# Finding the right formation energy among crystals of space group P2_1/c

We look for a formation energy of -2.10 eV/atom, within 0.10 eV/atom, among 12 crystals of space group P2_1/c. The formation energy is calculated with PBE in VASP, one candidate at a time. We already know the mean nearest-neighbour distance of each candidate from earlier calculations:

| candidate | mean nearest-neighbour distance (Å) |
|---|---|
| Al9Ir2 | 2.539 |
| PdTeSe | 2.595 |
| Ba2As2O5 | 1.997 |
| TaPO | 2.181 |
| Y2Si2O7 | 1.755 |
| CaCdC2O6 | 1.503 |
| HfTiO4 | 1.986 |
| HfS2 | 2.534 |
| CoAgBi4 | 2.646 |
| ZnP2 | 2.257 |
| ZnCuS4 | 2.199 |
| CuCl2 | 2.288 |

Earlier results for crystals of space group P2_1/c link the two properties: a larger mean nearest-neighbour distance mostly comes with a higher formation energy. This holds for crystals of space group P2_1/c, and we use it to guide the choice.

1. We start with Y2Si2O7. The result is -3.25 eV/atom.
2. Too low. The next candidate should have a larger mean nearest-neighbour distance. We choose TaPO, whose mean nearest-neighbour distance is 2.181 Å, and get -1.38 eV/atom.
3. The linear estimate from the last two results is a mean nearest-neighbour distance of about 2.017 Å. Ba2As2O5, at 1.997 Å, is the nearest one left. Its result is -2.08 eV/atom.

It meets the target within the tolerance. We have found our crystal.